I searched for the pressure at which the volume per atom of Zr2SN2 (P-3m1) comes to 13.945 Å³, with a tolerance of 0.030 Å³, running PBEsol in VASP. Keep in mind that I can only compute at 0, 2, 4 and 8 GPa.

First I tried 0 GPa. That gives 14.256 Å³. The current value is too high. I went to 2 GPa because pressure lowers the volume per atom, and that run returned 14.093 Å³. A straight line through the last two runs reaches the target at about 3.8 GPa. The nearest setting I can use is 4 GPa, which gives 13.939 Å³. That is within the tolerance, so I stopped there.